Finding the biaxial strain in the (010) plane that gives Sc3In5N8 (Cmm2) a chosen volume per atom

We want the volume per atom of Sc3In5N8 (Cmm2) at 15.28 Å³, within 0.02 Å³. Calculations with CHGNet 0.3.0+D3(BJ) in the chgnet package tell us which biaxial strain in the (010) plane achieves this. Here the calculation accepts only a few settings, namely -1.5, -0.75, 0, +0.75 and +1.5 %.

A first calculation at +0.75 % gives 15.34 Å³. So far the result is too high. We know that stretching a crystal usually gives it more volume. This points us to 0 %, and the run there gives 15.27 Å³. This is within the tolerance, so the search stops here.